We seek the biaxial strain in the (001) plane for which the calculated minimum direct gap of Al5Ga3N8 (Cm) equals 3.39 eV within 0.01 eV. All runs use PBE in CP2K. All calculations used structures previously relaxed with PBEsol. Runs can be carried out at -1.5, -1, -0.5 and 0 %, and at no other setting.

Starting at 0 %, the calculation gives 3.36 eV. An extreme setting was used first, and the value it produced is below the target. Because no setting lies further out, the search proceeds inward to -0.5 %, which gives 3.39 eV. This meets the target of 3.39 eV within the tolerance. The search is complete.